Target: a density of states near the Fermi level of 0.286 states/eV per atom ± 0.020 states/eV per atom, sought among 13 films with (10-10) faces. Each candidate is a separate r2SCAN calculation in the unnamed plane-wave code.

Earlier calculations give the following values of mean nearest-neighbour distance for the candidates:

\begin{tabular}{lrrr}
\hline
candidate & crystal structure & film & mean nearest-neighbour distance (Å) \\
\hline
Ti3In3Ir2(10-10) & P-62m & 6.3 Å & 2.6049 \\
ScAgGe(10-10) & P-62m & 9.8 Å & 2.6877 \\
Re2C(10-10) & P6\_3/mmc & 9.9 Å & 2.1102 \\
ZrN(10-10) & – & 8 Å, Zr at the surface & 2.2275 \\
CrAg2O2(10-10) & P-3m1 & 7.6 Å & 2.0416 \\
NiCu(10-10) & R-3m & 5.7 Å & 2.4115 \\
Nb2Al3Ni(10-10) & P6\_3/mmc & 4.4 Å & 2.5103 \\
ZnGaAu(10-10) & P-62m & 18.8 Å & 2.6374 \\
Ni2Cu7(10-10) & P-31m & 11.2 Å & 2.4444 \\
ZrTa2C3(10-10) & P-3m1 & 8.3 Å & 2.0839 \\
NbC(10-10) & NiAs type & 16.2 Å & 2.2085 \\
Li2Ga4PtRh(10-10) & R-3m & 6.3 Å & 2.5557 \\
Ta2NbO6(10-10) & P-3m1 & 12.6 Å & 1.9685 \\
\hline
\end{tabular}

Earlier results for films with (10-10) faces show that those with a larger mean nearest-neighbour distance mostly have a higher density of states near the Fermi level, and this guided the choice of candidates. Li2Ga4PtRh(10-10) is calculated first and gives 0.433 states/eV per atom. Too high. Moving to a smaller mean nearest-neighbour distance, the search takes Ni2Cu7(10-10), at 2.4444 Å, which returns 0.643 states/eV per atom. The result for Ni2Cu7(10-10) moved away from the target, against the rule of thumb, so mean nearest-neighbour distance does not decide the matter on its own. The search continues. With the result too high, the next choice is Re2C(10-10), which has a smaller mean nearest-neighbour distance (2.1102 Å). The calculation gives 0.431 states/eV per atom. To bring the value down, a candidate with a smaller mean nearest-neighbour distance is needed. CrAg2O2(10-10), whose mean nearest-neighbour distance is 2.0416 Å, gives 0.309 states/eV per atom. The value is above the target, so Ta2NbO6(10-10) is chosen for its smaller mean nearest-neighbour distance of 1.9685 Å. Its result is 0.274 states/eV per atom. Target reached: Ta2NbO6(10-10) gives 0.274 states/eV per atom, after five runs in total.